Which biaxial strain in the (0001) plane gives BiSbTe3 (R3m) a maximum zone-centre phonon frequency without LO shift of 136 cm⁻¹, within 1 cm⁻¹? We answer this with CHGNet 0.3.0+D3(BJ) calculations in the chgnet package. The answer has to come from a fixed set of settings, because runs are possible only at -2.25, -1.5, -0.75 and 0 %.

We start with 0 % and obtain 141 cm⁻¹. Our first choice is the setting at one end of the range, and the result is too high. Only one side is left to search. We continue with -1.5 %, which gives 133 cm⁻¹. A linear estimate from the last two runs points to about -0.94 %. We run at -0.75 %, the closest setting we have, and get 136 cm⁻¹. The result matches 136 cm⁻¹ within the tolerance, which ends the search.